# Search over biaxial strain in the (110) plane for a chosen mean nearest-neighbour distance of SnO2 (rutile)

For SnO2 (rutile), the biaxial strain in the (110) plane giving a mean nearest-neighbour distance of 2.068 Å, to within 0.001 Å, was sought through a series of calculations with r2SCAN in VASP 6.6.1. At no setting other than -0.75, 0, +0.75 and +1.5 % was a run possible.

The first run, at 0 %, gave 2.062 Å. +1.5 % was tried next and gave 2.074 Å. It had been chosen because the value was too low and because stretching a crystal usually moves its atoms apart. A linear estimate from the last two runs gave about +0.75 %, and the calculation was therefore made at +0.75 %, the nearest setting, yielding 2.068 Å. With this value inside the tolerance, the search was complete after three runs.

A record of all runs, kept in the order in which they were made, follows.

| strain (%) | mean nearest-neighbour distance (Å) |
|---|---|
| 0 | 2.062 |
| 1.5 | 2.074 |
| 0.75 | 2.068 |